Finding the pressure that gives CoNi4Si10 (R-3m) the wanted lattice parameter c

The aim here is to find the pressure at which the lattice parameter c of CoNi4Si10 (R-3m) reaches 46.702 Å, within 0.040 Å. The calculations use SevenNet-l3i5 in SevenNet. Calculations were possible only at 0, 3, 6 and 9 GPa.

The search begins at 6 GPa, with a result of 46.505 Å. The value so far is too low. Since pressure usually shortens the lattice parameters, the next setting should lie on the side that corrects this, so we try 0 GPa, which gives 46.968 Å. A straight line through the last two runs reaches the target at about 3.4 GPa. The nearest available setting is 3 GPa, which gives 46.716 Å. With this result inside the tolerance, we can stop the search.